PBEsol calculations in VASP locate the biaxial strain in its plane that gives NbMoSeS3 (single layer) a mean nearest-neighbour distance of 2.437 Å, within 0.001 Å. The setup permits calculations at -1, -0.5, 0, +0.5 and +1 % and at no other settings.

The search begins at 0 %, which gives 2.431 Å. The current result is too low, and stretching a crystal usually moves its atoms apart. The search therefore tries +1 % next and obtains 2.437 Å. The result lies within the tolerance, which ends the search after two runs.